### Matching a target band gap within a set of crystals of four elements

The task is to identify which of 12 crystals of four elements has a band gap of 2.311 eV, within 0.090 eV. The band gap is calculated with PBE in Quantum ESPRESSO, one candidate at a time.

The candidates and their mean nearest-neighbour distance, as known from earlier calculations, are given in the table below.

```
candidate          mean nearest-neighbour distance (Å)
Ba2YTaO6 (Fm-3m)                                2.2313
La4ZnPdO8 (C2/m)                                2.1575
SrTi2PbO6 (I-42m)                               2.1220
BaZnPdAs2 (C2/m)                                2.7369
CdHgAsI (R3m)                                   2.7244
AlIn2As2P (Cm)                                  2.4857
Ni3Ir3Si2Ge (P-6)                               2.3487
AlFeNiRu (F-43m)                                2.5473
HfSi4GeN8 (I-4)                                 1.7780
ScTi2AuO6 (I-42m)                               2.0526
CsTiCuN2 (P-4m2)                                2.2463
Al3Ga3SbP5 (P3m1)                               2.4093
```

For crystals of four elements, earlier results indicate that the band gap is mostly smaller where the mean nearest-neighbour distance is larger. This trend is used to choose the next candidate.

Starting with La4ZnPdO8, one obtains a band gap of 0.213 eV. Since the result is too low, the search moves to a smaller mean nearest-neighbour distance. The candidate HfSi4GeN8, whose mean nearest-neighbour distance is 1.7780 Å, gives 2.350 eV. This result matches the target within the tolerance, so the crystal is the one being looked for. The search required two runs.